In this example we search for a value of the biaxial strain in the (0001) plane. At that value, the density of TaNbS4 (P-3m1) should be 5.69 g/cm³, give or take 0.02 g/cm³. We use r2SCAN+D3(BJ) in the unnamed plane-wave code for every run. Keep in mind that only a few settings are available. They are -2, -1, 0, +1 and +2 %.

The first run is at 0 %. It gives 5.80 g/cm³. The current value is too high. Here the physics helps, since stretching a crystal usually lowers its density. The next setting is therefore +1 %. It gives 5.70 g/cm³. This is within the tolerance. So the search stops here.